Searching crystals of two elements for a wanted effective hole mass

Here we ask which of 10 crystals of two elements comes within 0.04 mₑ of an effective hole mass of 0.38 mₑ. Calculations with PBE+D4 in CP2K are run for one candidate after another.

Earlier calculations give us a starting point: the minimum direct gap of each candidate, shown in the table below.

```json
[
  {"candidate": "CdS (zinc blende)", "minimum direct gap (eV)": 1.10},
  {"candidate": "Li2Se (antifluorite)", "minimum direct gap (eV)": 3.49},
  {"candidate": "GaAs (zinc blende)", "minimum direct gap (eV)": 0.37},
  {"candidate": "AlP (wurtzite)", "minimum direct gap (eV)": 2.50},
  {"candidate": "CdTe (wurtzite)", "minimum direct gap (eV)": 0.73},
  {"candidate": "Li2S (antifluorite)", "minimum direct gap (eV)": 4.40},
  {"candidate": "BAs (zinc blende)", "minimum direct gap (eV)": 3.33},
  {"candidate": "BP (wurtzite)", "minimum direct gap (eV)": 2.79},
  {"candidate": "Li2O (antifluorite)", "minimum direct gap (eV)": 5.39},
  {"candidate": "Al2Se3 (R3)", "minimum direct gap (eV)": 1.17}
]
```

Earlier results show that, for crystals of two elements, the effective hole mass is mostly larger where the minimum direct gap is larger. This is the rule we use to pick candidates. First up is Li2Se. Its effective hole mass is 0.57 mₑ. Too high. The next candidate should have a smaller minimum direct gap, so we pick BP, with 2.79 eV, and get 0.37 mₑ. After two runs, we have our answer: BP, with 0.37 mₑ.